The goal is to find the pressure that gives HfSn3Se8 (Cmmm) a density of 6.599 g/cm³, within 0.010 g/cm³. Calculations with PBEsol in VASP 6.6.1 are used for this. We were limited to runs at 0, 0.5, 1 and 2 GPa.

The first calculation is at 0 GPa. The result is 6.404 g/cm³.

So far the result is too low. Since pressure raises the density, the next setting should be 1 GPa. The run with 1 GPa gives 6.507 g/cm³.

Following a straight line through the last two points, the target lies near 1.89 GPa. The next run is therefore at 2 GPa. It gives 6.606 g/cm³.

This value is close enough to 6.599 g/cm³. No further runs are needed.